Tuning the lattice parameter c of ZrHf2O6 (I4/mmm) by pressure

This entry determines the pressure at which the lattice parameter c of ZrHf2O6 (I4/mmm) reaches 15.04 Å, within 0.01 Å, using PBEsol calculations in VASP. Of all possible settings, only 0, 4, 8 and 12 GPa are covered by calculations.

At 0 GPa, the starting point, the result is 15.11 Å. So far the result is too high, and pressure usually shortens the lattice parameters. The search therefore moves to 4 GPa, which gives 15.04 Å. The search is complete after two runs, since the result lies within the tolerance.